This search goes through 13 crystals of space group R3m to find one with a minimum optical phonon frequency of 56 cm⁻¹, within 3 cm⁻¹. Candidates are calculated one by one with LDA, using SIESTA 5.4.2.

Earlier calculations give the volume per atom of each candidate, as listed below.

```
candidate  volume per atom (Å³)
GaInBiAs                   29.4
SbAsTe2S                   26.0
BiP                        24.5
Al4As3P                    22.0
Si2GeSn                    23.9
TlBAsP                     19.6
ZnSnO3                     11.6
Mg2PBr                     26.4
InGaZnO4                   11.4
MoS2                       16.9
Zn2SbBr                    27.4
GaSe                       23.8
Al2AsP                     21.4
```

To decide which candidate to try, we use what is known about crystals of space group R3m. Earlier results show that those with a larger volume per atom mostly have a lower minimum optical phonon frequency.

Starting with Al2AsP, we obtain 85 cm⁻¹. This is too high, so the next candidate should have a larger volume per atom. We take GaSe, whose volume per atom is 23.8 Å³. It gives 59 cm⁻¹. No further crystals need to be checked, because this result is within the tolerance. This crystal is the one that was looked for.